To find the strain along [110] under uniaxial stress at which SiC (zinc blende) has a density of 3.19 g/cm³ (within 0.01 g/cm³), I ran Vashishta calculations in LAMMPS. Only -3, -1.5, 0, +1.5 and +3 % are available as settings for the runs.

Starting at 0 %, the result is 3.22 g/cm³. So far the value is too high. The next setting follows from the fact that stretching a crystal usually lowers its density, which points to +1.5 %. Its result is 3.19 g/cm³. At +1.5 % the result is 3.19 g/cm³, so the target is met after two runs.